## Pressure and the volume per atom of CdS (zinc blende)

The pressure is sought at which the volume per atom of CdS (zinc blende) comes to 25.192 Å³, within 0.040 Å³. The volume per atom is calculated with PET-MAD-S 1.6 in UPET 0.3.1. Only the settings 0, 0.5, 1 and 2 GPa are available for calculation.

First run, at 0 GPa: 25.369 Å³. It is known that pressure lowers the volume per atom. With the value too high, the search moves to 0.5 GPa, which gives 25.165 Å³. The target is 25.192 Å³, and this result is within the tolerance. Total: two runs.